Biaxial strain in the (0001) plane as a handle on the maximum zone-centre phonon frequency without LO shift of WP (WC type)

For WP (WC type), we want the biaxial strain in the (0001) plane that gives a maximum zone-centre phonon frequency without LO shift of 389.97 cm⁻¹ within 2.00 cm⁻¹. Calculations with PBE in CP2K settle this. Keep in mind that runs can be done only at -3, -1.5, +1.5 and +3 %.

We start at -3 % and obtain 417.23 cm⁻¹. Since the first run already used a setting at the edge of the range and gave too high a value, only one direction is left. The run with -1.5 % gives 405.48 cm⁻¹. From the last two runs, a linear estimate places the target at about +0.5 %. At +1.5 %, the nearest available setting, we obtain 390.15 cm⁻¹. That is within the tolerance, which ends the search after three runs.